This search covers 12 crystals that contain yttrium. The target is an effective hole mass of 2.8 mₑ, with a tolerance of 0.1 mₑ, and I calculate the candidates singly with PBEsol in CP2K. I start from earlier calculations, which give the band gap for every candidate:

```
candidate            band gap (eV)
YV2GaO8 (I-4)                 1.77
YNbO4 (Cmmm)                  2.20
Y3Ga2InN6 (Cm)                1.22
LaLu2YO6 (Pm)                 3.42
YAlN2 (P3m1)                  1.75
Y2SiGeO7 (Cm)                 4.31
Y2Sc3Al3InN9 (P31m)           0.94
YTaO4 (I-4m2)                 2.53
Y2Ge2Te5 (P-3m1)              0.83
Y3ScGaInN6 (Cm)               1.00
Y2TaNbO8 (C2)                 3.57
YTaO4 (P2_1/c)                2.79
```

For crystals that contain yttrium, the effective hole mass is mostly larger where the band gap is larger, according to earlier results. This guided my choice.

First I calculated YV2GaO8, and the effective hole mass is 1.7 mₑ. The value is too low. So the next pick is LaLu2YO6, whose band gap is larger, at 3.42 eV. It gives 1.1 mₑ. The rule of thumb failed for LaLu2YO6, whose result moved away from the target. The band gap alone does not settle it, so the search continues. Since the result is too low, I moved to Y2SiGeO7, whose band gap is larger at 4.31 eV. The result is 2.8 mₑ. This crystal meets the target of 2.8 mₑ, and I stopped the search here.